In this example, the question is at which biaxial strain in the (0001) plane the band gap of TiPbBi2O6 (R3) reaches 2.02 eV, within 0.01 eV. To answer it, we run calculations with PBEsol in VASP. For this question, the allowed settings are -1, 0, +1 and +2 %. A run at any other setting is not possible.

Starting at +2 %, the result is 1.88 eV.

With the first run at the end of the range and its value too low, the settings on one side are all that is left. The run with 0 % gives 2.02 eV.

That is within the tolerance of the target, so the search is finished.